Using PBE in CP2K 2026.2, the ionisation energy is calculated candidate by candidate until one of the 9 films with (11-20) faces comes within 0.050 eV of 4.839 eV. All structures were first relaxed with PBEsol, and these relaxed structures were used here. Earlier calculations give the band gap for every candidate, as listed here.

| candidate | crystal structure | film | band gap (eV) |
|---|---|---|---|
| GaInSbP(11-20) | R3m | 6.4 Å | 0.3 |
| VGaC2(11-20) | P6_3mc | 8.2 Å | 0.5 |
| Si2PbC3(11-20) | P3m1 | 6.6 Å | 0.4 |
| Cd2AsBr(11-20) | P3m1 | 4.2 Å | 1.2 |
| ZrSiC2(11-20) | P6_3mc | 6.7 Å | 0.8 |
| HfCdO3(11-20) | R3c | 11.0 Å | 2.4 |
| GaInAsN(11-20) | P3m1 | 7.5 Å | 0.6 |
| AlGaInP3(11-20) | P3m1 | 4.0 Å | 2.0 |
| Al2AsP(11-20) | P3m1 | 9.8 Å | 1.7 |

Among films with (11-20) faces, a larger band gap has mostly gone with a higher ionisation energy in earlier results, and the search uses this as a guide.

The first candidate is Si2PbC3(11-20), and its ionisation energy comes out as 5.010 eV. Since the value is above the target, a candidate with a smaller band gap is chosen: GaInSbP(11-20), at 0.3 eV. Its result is 4.830 eV. The search ends here, since this crystal meets the target of 4.839 eV.